This search targets a maximum zone-centre vibration frequency of 368 cm⁻¹ (within 2 cm⁻¹) for GaAs (zinc blende), varying the share of Ga replaced by Al. All runs use PBE in SIESTA. Runs can be performed at 0, 25, 50, 75 and 100 %, but not at any intermediate setting.

A first run at 25 % gives 349 cm⁻¹. Too low so far. To see which way to move, we add a run at 0 %, giving 255 cm⁻¹.

Since the value moved away from the target, we turn to 75 %, which yields 369 cm⁻¹. The run at 75 % gives 369 cm⁻¹ and meets the target, so the search ends after three runs.

Below is a summary of every run so far, listed in the order they were done.

| share replaced (%) | max. vibration at Γ (cm⁻¹) |
|---|---|
| 25 | 349 |
| 0 | 255 |
| 75 | 369 |